A value of the strain along [110] under uniaxial stress is sought for which Zr3HfO8 (P-4m2) has a density of 7.328 g/cm³, within 0.006 g/cm³. The density is calculated with PBEsol using SIESTA 5.4.2. Runs are limited to the following settings: -3, -2, -1 and 0 %.

The search is begun at -1 %, where 7.287 g/cm³ is found. The current value being too low, the next setting is taken on the side indicated by the fact that stretching a crystal usually lowers its density. At -3 %, 7.363 g/cm³ is found. From a straight line through the two latest points, the target is expected at about -2.1 %. A run at -2 %, the nearest possible setting, gives 7.325 g/cm³. The target of 7.328 g/cm³ is thus reached within the tolerance, and the search ends here.

In the table below, each run is given in the order in which it was performed.

```
strain (%),density (g/cm³)
-1,7.287
-3,7.363
-2,7.325
```